I want the biaxial strain in its plane at which As2Se3 (single layer) has an ionisation energy of 5.134 eV, to within 0.010 eV. The runs are PBEsol calculations in GPAW. The settings available to me are -1.2, 0, +1.2 and +2.4 %, and no others.

At +2.4 % the first run gives 5.313 eV.

My first run was at one end of the range of settings, and its value came out too high. That leaves only settings on one side, so I ran +1.2 % next. It gives 5.232 eV.

A straight line through the last two runs reaches the target at about -0.3 %. The nearest available setting is 0 %, which gives 5.135 eV.

This is close enough to 5.134 eV, and the search ends.